Out of 9 crystals that contain arsenic, one is sought whose shear modulus equals 22.40 GPa within 0.40 GPa. The shear modulus is computed candidate by candidate with SevenNet-0+D3(BJ) in SevenNet 0.13.0.

For each candidate, earlier calculations provide the volume per atom. They are summarised below.

```
candidate    structure  volume per atom (Å³)
Ga2InAs3          Imm2                 24.64
AlGa2As3          Imm2                 22.86
Ga8As3P5            Pm                 21.10
AlIn6As6P           Cm                 27.01
Al6Sb3AsP2        P31m                 24.58
AlGaSbAs          P3m1                 25.66
Al2InAs2P           Cm                 23.46
Al2Ga2Sb3As         Cm                 27.28
Al5As4P            R3m                 22.22
```

For crystals that contain arsenic, the shear modulus has mostly decreased as the volume per atom increased in earlier results. The choice of the next candidate follows this pattern.

Ga2InAs3 is calculated first. The result is 21.79 GPa.

The target lies above this value. The next crystal should have a smaller volume per atom, and Al6Sb3AsP2, at 24.58 Å³, is chosen. Its result is 22.39 GPa.

It meets the target of 22.40 GPa within the tolerance. The search ends after two runs.